## Finding the strain along [001] under uniaxial stress that gives Co2SiO4 (spinel) a chosen uniaxial stress

The question is which strain along [001] under uniaxial stress brings the uniaxial stress of Co2SiO4 (spinel) to -4.343 GPa, within 0.400 GPa. Runs with PBE in VASP are used to find it. The search is restricted to -2, -1, +1 and +2 %, since runs are possible at these settings alone.

A first calculation is made at +1 %. It yields 2.085 GPa. The last result was too high. The correction follows from the fact that more stretching needs more tensile stress. The next run was made at -1 %. This gave -2.190 GPa. Drawing a straight line through the last two points places the target near -2.0 %. At -2 %, the nearest setting, the result is -4.456 GPa. This result lies within the tolerance, so the search ends here.

The runs described above are summarised below in chronological order.

```
strain (%)  uniaxial stress (GPa)
1                           2.085
-1                         -2.190
-2                         -4.456
```